Among 10 crystals of space group P3m1 that contain sulfur, a crystal is sought whose effective hole mass is 0.246 mₑ, within 0.020 mₑ. Each candidate is calculated in turn with LDA, using GPAW.

Values of minimum direct gap from prior calculations are available for all candidates:

```
candidate  minimum direct gap (eV)
ScCuS2                       1.443
Zn5HgS6                      0.923
MgCdHgS3                     0.694
Mg3TeS2                      1.241
MgBeHgS3                     1.280
Ga4TeSeS2                    0.332
GaIn3Se3S                    0.353
W3MoSe7S                     1.275
Zn8SeS7                      1.620
Mg8SeS7                      2.701
```

For crystals of space group P3m1 that contain sulfur, previous results indicate that the effective hole mass is mostly larger where the minimum direct gap is larger. Candidates are chosen accordingly.

1. The first candidate is Zn5HgS6, whose effective hole mass comes out as 0.488 mₑ.
2. The result exceeds the target, so the search turns to a smaller minimum direct gap. With Ga4TeSeS2, whose minimum direct gap is 0.332 eV, the value is 0.246 mₑ.

This lies within the tolerance of the target, and the crystal is the one looked for. The search ends after two runs.